Task: set the pressure so that the volume per atom of Si4PbC7 (P-6) is 12.43 Å³, within 0.03 Å³. Method: PET-OMat-S+D3(BJ). Program: UPET 0.3.1. The choice of setting is limited to 0, 1, 2 and 3 GPa.

First run at 0 GPa. Result: 13.00 Å³. Result so far: too high. From physics, pressure lowers the volume per atom. The search therefore continues with 2 GPa, which gives 12.61 Å³. The last two runs define a straight line. It meets the target near 2.9 GPa. The closest setting is 3 GPa, which gives 12.44 Å³. The result is close enough to the target. No further run is needed.